**Setting the strain normal to the plane of Co2SiGe (P2_1) by biaxial strain in the (001) plane**

The question is at which biaxial strain in the (001) plane the strain normal to the plane of Co2SiGe (P2_1) reaches -0.60 %, within 0.08 %. I answered it with PBEsol calculations in VASP. The runs are limited to -1, -0.5, +0.5 and +1 %.

At -1 %, the first result is 0.92 %. Right now the value is too high. Since a crystal that is stretched in a plane usually gets thinner across it, I moved to +0.5 %. The value there is -0.43 %.

The last step helped, but not enough. +1 %, further along, gives -0.84 %. So there is no setting that works. -0.60 % lies between what +0.5 % and +1 % give, and they are adjacent. Both results are outside the tolerance. Of the two, +0.5 % is closer at -0.43 %. A straight-line estimate gives about +0.71 % for the target.